Among 14 crystals that contain selenium, find one with a band gap of 1.754 eV (tolerance 0.100 eV). Calculations: PBE+D3(BJ) in CP2K, one candidate per run. Relaxation was done separately, with PBEsol.

Candidates and their known mean atomic mass:

| candidate | structure | mean atomic mass (u) |
|---|---|---|
| NaLiSe2 | P6_3/mmc | 47 |
| Mg2SeS | R-3m | 40 |
| Zn2HgSe3 | Imm2 | 95 |
| NaSbTeSe | R3m | 88 |
| AlGaSe3 | R-3c | 67 |
| Cd6Te2SeS3 | P3m1 | 92 |
| CdSe2O5 | C2/c | 44 |
| MgCd3Se4 | Cmmm | 85 |
| HgCdSe2 | P3m1 | 118 |
| Zn3TeSeS | P3m1 | 72 |
| MgSe2O5 | C2/c | 33 |
| Hg2SeS | P3m1 | 128 |
| Hg2TeSe | P3m1 | 152 |
| MgZn3SeS3 | R3m | 49 |

The choice uses a trend from earlier results for crystals that contain selenium: where the mean atomic mass is higher, the band gap is mostly smaller.

Cd6Te2SeS3 goes first and gives a band gap of 0.000 eV. As the value fell short of the target, Mg2SeS, whose mean atomic mass is lower at 40 u, was calculated next and gave 1.774 eV. So this one matches 1.754 eV, and the search ends here.